Finding the pressure that gives SiPbP2 (R3m) the wanted density

Using LDA in SIESTA, we look for the pressure at which the density of SiPbP2 (R3m) equals 5.171 g/cm³ to within 0.020 g/cm³. Keep in mind that calculations are available only at 0, 1, 2 and 3 GPa, so the answer has to be one of these settings.

A first run at 0 GPa gives 4.858 g/cm³. So far the result is too low. Recall that pressure raises the density. Following that, we try 2 GPa next and obtain 5.171 g/cm³. This is within the tolerance, so the search stops here.